Among 13 crystals that contain calcium, one with a maximum zone-centre phonon frequency without LO shift of 652 cm⁻¹, within 20 cm⁻¹, is sought. Candidates are calculated one at a time with MACE-MPA-0 in MACE.

Earlier calculations give the volume per atom of each candidate:

| candidate | structure | volume per atom (Å³) |
|---|---|---|
| CaZrSnPbO6 | F-43m | 14.2 |
| Ba2CaSn3O9 | Amm2 | 14.3 |
| CaZnCdS3 | P3m1 | 25.9 |
| Ca2ScTaO6 | I4/m | 12.7 |
| CaSO4 | F-43m | 25.7 |
| Ca2IrO4 | Cmce | 12.9 |
| CaIn2Se4 | I-42m | 32.9 |
| Ca4Te3Se | P-4m2 | 37.7 |
| CaRu2O6 | P-31m | 13.3 |
| CaZnO2 | Cm | 14.6 |
| SrCaSb4O12 | P-31m | 14.5 |
| Ca3ZnO4 | P-6m2 | 15.6 |
| Ca2ScRuO6 | C2/m | 12.3 |

Earlier results for crystals that contain calcium show that those with a larger volume per atom mostly have lower values of maximum zone-centre phonon frequency without LO shift. This guides the choice.

1. The search starts with Ca3ZnO4: 522 cm⁻¹.
2. The value is too low, so Ca2ScRuO6 is tried next for its smaller volume per atom of 12.3 Å³. It gives 725 cm⁻¹.
3. By a straight line through the last two points, the target lies at a volume per atom near 13.5 Å³. The closest candidate left, CaRu2O6 at 13.3 Å³, yields 535 cm⁻¹.
4. That is too low, so a crystal with a smaller volume per atom comes next: Ca2ScTaO6, with 12.7 Å³. It gives 821 cm⁻¹.
5. The value is too high, so Ca2IrO4 is tried next for its larger volume per atom of 12.9 Å³. It gives 664 cm⁻¹.

This crystal is the one looked for, found after five runs.